Finding the pressure that gives MgIn2GeO6 (P-6m2) a target lattice parameter a

Which pressure brings the lattice parameter a of MgIn2GeO6 (P-6m2) to 3.378 Å, give or take 0.002 Å? The answer comes from LDA calculations in VASP 6.6.1. At present, the runs are limited to 0, 2, 4, 6 and 8 GPa.

Starting at 0 GPa gives a value of 3.405 Å. So far the result is too high, and pressure usually shortens the lattice parameters. This points to 2 GPa as the next setting. It gives 3.395 Å. By a linear estimate from the last two runs, the target lies at about 5.4 GPa. Running at 6 GPa, the nearest available setting, gives 3.375 Å. The runs at 2 GPa and 6 GPa enclose the target. At 4 GPa, between them, the result is 3.384 Å. No setting meets the tolerance. The target of 3.378 Å lies between the results for 4 GPa and 6 GPa, which are neighbouring settings, but neither is close enough. The closer one is 6 GPa, with 3.375 Å. A straight line between the two results reaches the target at about 5.3 GPa.

The table below lists every run described above, in the order in which they were made.

```
pressure (GPa)  a (Å)
0               3.405
2               3.395
6               3.375
4               3.384
```